Among 14 crystals with the rock-salt structure, one with a bulk modulus of 344.0 GPa within 10.0 GPa is sought. Candidates are calculated one after another using PBEsol in VASP 6.6.1.

Earlier calculations give the mean nearest-neighbour distance of each candidate, as listed in the following table.

| candidate | mean nearest-neighbour distance (Å) |
|---|---|
| MnSe | 2.617 |
| SnTe | 3.145 |
| NbC | 2.224 |
| ZnTe | 2.831 |
| CaTe | 3.150 |
| PtSi | 2.500 |
| SrS | 2.989 |
| TiAs | 2.563 |
| TiO | 2.114 |
| VN | 2.038 |
| ScSe | 2.701 |
| NaF | 2.314 |
| SnAs | 2.858 |
| ZrGe | 2.707 |

Earlier results for crystals with the rock-salt structure show that those with a larger mean nearest-neighbour distance mostly have a lower bulk modulus. This trend guides the choice of candidates.

The first candidate is ScSe, with a bulk modulus of 91.5 GPa. Since the result is too low, VN is chosen next for its smaller mean nearest-neighbour distance (2.038 Å). Its calculation yields 344.8 GPa. This crystal thus meets the target of 344.0 GPa within the tolerance and ends the search after two runs.